This report tracks a search: we vary the biaxial strain in the (0001) plane for HfNbN2 (P-6m2) until its Fermi velocity reaches 4.48 ×10⁵ m/s within 0.01 ×10⁵ m/s, calculating with revPBE in SIESTA 5.4.2. Before these calculations, PBE relaxes all crystal structures. We restrict the search to 0, +0.5, +1 and +1.5 %, since the setup allows runs at these settings only.

At 0 %, the first calculation yields 4.56 ×10⁵ m/s.

At the outermost setting the first run gives a value that is too high. The remaining candidates all lie on one side, and the next run, with +0.5 %, gives 4.48 ×10⁵ m/s. The value is close enough to 4.48 ×10⁵ m/s, so no further runs follow.